For In2Ge2O7 (Fd-3m), the band gap should come to 3.29 eV, within 0.01 eV, and the task is to find the pressure that does this. Calculations are made with HSE06@PBE in GPAW. Before these calculations, all structures were relaxed with PBEsol. For reference, the settings that can be run are 0, 2, 4 and 6 GPa. Values in between cannot be computed directly.

I start at 0 GPa, which gives 3.00 eV.

Only one direction is open now. The first run used the setting at the edge of the range and fell short, so the next run uses 4 GPa. Its result is 3.20 eV.

The straight line through the two latest points crosses the target at roughly 5.8 GPa. At 6 GPa, the nearest setting, the value is 3.29 eV.

With 3.29 eV at 6 GPa, the target of 3.29 eV is met. The search used three runs.